Find which of 14 crystals that contain sodium has a volume per atom within 0.70 Å³ of 13.04 Å³. Each candidate is calculated in turn, using PBE in VASP.

For every candidate the mean atomic mass is known in advance:

```json
[
  {"candidate": "Na2Ni3Pd3Ge4 (P6/mmm)", "mean atomic mass (u)": 69.32},
  {"candidate": "Na6CdCl8 (Fm-3m)", "mean atomic mass (u)": 35.60},
  {"candidate": "NaCo3B (P6/mmm)", "mean atomic mass (u)": 42.12},
  {"candidate": "NaSr2LaTi4O12 (P-42m)", "mean atomic mass (u)": 36.03},
  {"candidate": "NaLi2CrF6 (Fm-3m)", "mean atomic mass (u)": 20.29},
  {"candidate": "KNaCo4Se4 (C2/m)", "mean atomic mass (u)": 61.37},
  {"candidate": "Na2LiF3 (P-3m1)", "mean atomic mass (u)": 18.32},
  {"candidate": "NaIn (Fd-3m)", "mean atomic mass (u)": 68.91},
  {"candidate": "K3NaLi4S4 (P-43m)", "mean atomic mass (u)": 24.69},
  {"candidate": "Na2FeO4 (Cmcm)", "mean atomic mass (u)": 23.69},
  {"candidate": "Na2LiAg2F5 (Imm2)", "mean atomic mass (u)": 36.37},
  {"candidate": "NaIn (C2/m)", "mean atomic mass (u)": 68.91},
  {"candidate": "Na3CuCl4 (P-43m)", "mean atomic mass (u)": 34.29},
  {"candidate": "CsNaCd8Bi6 (Pmmm)", "mean atomic mass (u)": 144.32}
]
```

Earlier results suggest that, for crystals that contain sodium, a higher mean atomic mass usually comes with a larger volume per atom, so we choose accordingly.

1. Starting with KNaCo4Se4, the calculated volume per atom is 19.23 Å³.
2. The result is too high, so a crystal with a lower mean atomic mass comes next: Na3CuCl4, with a mean atomic mass of 34.29 u. It gives 27.28 Å³.
3. Contrary to the rule of thumb, Na3CuCl4 took the result further from the target. The mean atomic mass alone does not decide the matter, and we go on. Since the value exceeds the target, we choose a lower mean atomic mass: NaLi2CrF6 (20.29 u), which gives 13.42 Å³.

The result agrees with the target of 13.04 Å³ within the tolerance, so this is the crystal sought.